### Ga4Sb3As (Cm): determination of the pressure that yields a target change in volume per atom

For Ga4Sb3As (Cm), the pressure is varied until the change in volume per atom comes within 0.10 % of −0.89 %, with each setting calculated in VASP 6.6.1 at the r2SCAN level. Runs are possible at the following settings only: 0.5, 1, 1.5 and 2 GPa.

The search is started at 1 GPa, where −1.67 % is found. Because a single run gives no indication of how the setting should be changed to raise the value, a second run is performed at 2 GPa. The result is −3.19 %. The last two runs are joined by a straight line, which meets the target at roughly 0.49 GPa. A run at 0.5 GPa, the nearest available setting, yields −0.85 %. This is within the tolerance around the target of −0.89 %, and the search is ended after three runs.

A complete record of the runs is given in the following table, ordered as they were performed.

| pressure (GPa) | change in volume (%) |
|---|---|
| 1 | −1.67 |
| 2 | −3.19 |
| 0.5 | −0.85 |